To find which of 16 crystals of space group P2_1/m that contain oxygen reaches a minimum direct gap of 4.232 eV (within 0.100 eV), I ran r2SCAN in GPAW on one candidate after another.

I started from the mean atomic mass, which is known for all candidates:

```
candidate  mean atomic mass (u)
Y2O3                         45
Na2ScPCO7                    20
Hf2N2O                       80
TaNbO5                       51
KClO3                        25
PbSO3                        57
PbTeO3                       77
NaMoO3F                      31
ZrTiO4                       34
CdSnO2                       66
HfSnO4                       60
HfTiO4                       48
K2HBrO                       35
SrSO3                        34
Ag2CO3                       46
BaTeO3                       63
```

Earlier results for crystals of space group P2_1/m that contain oxygen suggest that the minimum direct gap is mostly smaller when the mean atomic mass is higher. That guided my choice.

1. For Hf2N2O, my first candidate, the minimum direct gap is 2.252 eV.
2. That is too low. The next candidate has a lower mean atomic mass. It is TaNbO5, at 51 u, and it gives 3.355 eV.
3. The value is too low, so K2HBrO is tried next for its lower mean atomic mass of 35 u. It gives 4.300 eV.

So this crystal is the answer, after three runs.